We're searching for the biaxial strain in the (001) plane that gives IrRu3O8 (C2/m) a volume per atom of 10.999 Å³, plus or minus 0.008 Å³, by running MACE-MPA-0 in MACE 0.3.16 at several settings. We can only run the calculation at a fixed set of settings, namely -1.5, -0.75, 0, +0.75 and +1.5 %.

So first we try -1.5 %. That gives 10.905 Å³. The value so far is too low. We know that stretching a crystal usually gives it more volume, so the next setting should lie on the side that corrects this. That points to 0 %, which gives 10.997 Å³. Since this is within the tolerance of the target value, there is no need for another run.